Pressure required for a target lattice parameter a of ZrWO5 (Pmm2)

Target: a lattice parameter a of 3.791 Å for ZrWO5 (Pmm2), within 0.007 Å, set by pressure. Runs use PBE in the unnamed plane-wave code. Settings other than 0, 5, 10 and 20 GPa are not available.

First run: 10 GPa, with 3.772 Å. The current value is too low. It is known that pressure usually shortens the lattice parameters, so the search moves to 5 GPa and obtains 3.805 Å. Between the neighbouring settings 5 GPa and 10 GPa, the results pass the target 3.791 Å without either coming within the tolerance. Setting 5 GPa comes closest, with 3.805 Å. By linear interpolation the target would be reached at about 7.1 GPa.